A Fermi velocity of 8.149 ×10⁵ m/s, within 0.200 ×10⁵ m/s, is sought among 8 crystals with the rock-salt structure. For this purpose, the candidates are calculated individually with ABINIT at the LDA level. The structures used here were obtained from a previous relaxation with PBE.

The candidates are listed below together with their mean atomic masses, which are known in advance.

```
candidate  mean atomic mass (u)
TaC                        96.5
CrN                        33.0
NbC                        52.5
TiC                        29.9
ZrC                        51.6
GaP                        50.3
SiC                        20.0
HfN                        96.2
```

Earlier results for crystals with the rock-salt structure show that those with a higher mean atomic mass mostly have a higher Fermi velocity. This was used to guide the choice of candidates.

The search is started with HfN, which gives 10.736 ×10⁵ m/s. With the result above the target, NbC is selected next for its lower mean atomic mass of 52.5 u. This yields 7.995 ×10⁵ m/s. This is within the tolerance of the target, 8.149 ×10⁵ m/s, and this crystal is therefore identified as the one sought. The search ended after two runs.